The biaxial strain in the (010) plane at which NiCu2Ag (P2_1/m) attains a prescribed mean nearest-neighbour distance

The question considered here is which biaxial strain in the (010) plane brings the mean nearest-neighbour distance of NiCu2Ag (P2_1/m) to 2.493 Å, to within 0.002 Å. It is answered by calculations in VASP with PBEsol. Runs were possible at -3, -2, -1 and 0 % only, and the discussion below is confined to these settings.

The first calculation, at 0 %, gives 2.507 Å. At -2 %, the calculation gives 2.477 Å. This setting was selected because the preceding value was too high and because stretching a crystal usually moves its atoms apart.

From the last two runs, a linear estimate gives about -0.9 %. Of the available settings, -1 % lies closest, and it yields 2.494 Å. This is sufficiently close to the target value of 2.493 Å, and the search ends here.

The runs described above are collected in the table below, in the order in which they were carried out.

| strain (%) | mean nearest-neighbour distance (Å) |
|---|---|
| 0 | 2.507 |
| -2 | 2.477 |
| -1 | 2.494 |